Which of 9 crystals that contain lithium has a formation energy of -0.530 eV/atom, within 0.060 eV/atom? We calculate the formation energy for one candidate at a time with LDA in Quantum ESPRESSO 7.5.

The table below lists the volume per atom of each candidate from earlier calculations.

| candidate | structure | volume per atom (Å³) |
|---|---|---|
| Li2NbSe2 | P-4m2 | 19.592 |
| LiAgS | Cmcm | 17.111 |
| LiInO2 | P6_3/mmc | 12.979 |
| NaLiZn3Te4 | P-43m | 26.961 |
| LiBiO3 | R-3c | 11.600 |
| LiMgSb | half-Heusler | 20.081 |
| Li4I3Br | Pm-3m | 23.157 |
| LiNbCrO4 | Imma | 10.203 |
| LiCdPdSn | F-43m | 16.451 |

Within crystals that contain lithium, earlier results show that the formation energy is mostly higher when the volume per atom is larger. Candidates are chosen with this in mind.

First we calculate Li2NbSe2: the formation energy is -0.597 eV/atom. We need a higher value and therefore a larger volume per atom. The next candidate, Li4I3Br (23.157 Å³), yields -1.574 eV/atom. With Li4I3Br the result got worse, contrary to the rule of thumb. This shows that the volume per atom is only a rough guide. We continue. Since the value is below the target, the next choice is NaLiZn3Te4, whose volume per atom is larger at 26.961 Å³. The result is -0.505 eV/atom. The result matches the target of -0.530 eV/atom, so this is the crystal sought. The search ends after three runs.